We searched 9 films with (10-10) faces for one with a surface energy of 2.27 J/m², within 0.08 J/m². Each candidate was calculated in turn with SevenNet-0 in SevenNet 0.13.0.

The table below lists the mean nearest-neighbour distance of each candidate from earlier calculations.

| candidate | crystal structure | film | mean nearest-neighbour distance (Å) |
|---|---|---|---|
| CaGe2(10-10) | P6_3mc | 13.8 Å | 2.692 |
| TiReSi(10-10) | P-62m | 7.9 Å | 2.507 |
| ScHf2C3(10-10) | P-3m1 | 5.7 Å | 2.181 |
| MoC(10-10) | NiAs type | 7.6 Å | 2.147 |
| CoSe(10-10) | NiAs type | 6.2 Å | 2.379 |
| Zr3CN2(10-10) | P-3m1 | 5.6 Å | 2.121 |
| HfMnGe(10-10) | P-62m | 11.3 Å | 2.560 |
| CrPdSb2(10-10) | P-3m1 | 10.6 Å | 2.711 |
| GeTe(10-10) | NiAs type | 14.7 Å | 2.915 |

For films with (10-10) faces, earlier results show that the surface energy is mostly lower where the mean nearest-neighbour distance is larger. The search made use of this. We began with CaGe2(10-10), which gives 0.65 J/m². The result falls short of the target. CoSe(10-10), with its smaller mean nearest-neighbour distance of 2.379 Å, gives 0.33 J/m². CoSe(10-10) does not follow the rule of thumb, since its result lies further from the target. The mean nearest-neighbour distance is not the only factor. To raise the result, we chose Zr3CN2(10-10), whose mean nearest-neighbour distance is smaller (2.121 Å). This gives 2.23 J/m². It is therefore the crystal we were looking for. The search took three runs.